## Protocol: the biaxial strain in the (001) plane needed for a target density of Sr2TiMoO6 (I4/m)

I want to find the biaxial strain in the (001) plane at which Sr2TiMoO6 (I4/m) has a density of 5.48 g/cm³, within 0.02 g/cm³. For this, I run PBEsol calculations in the unnamed code. The protocol allows runs at -1.5, 0, +1.5 and +3 % and at no other settings.

My first calculation is at −1.5 %, with a result of 5.84 g/cm³. So far the value is too high. It is known that stretching a crystal usually lowers its density. I therefore choose +1.5 % as the next setting and obtain 5.60 g/cm³. I estimate the target at about +3.0 % with a straight line through the previous two runs. Running at +3 %, the nearest setting, I obtain 5.47 g/cm³. This is within the tolerance, so I stop here.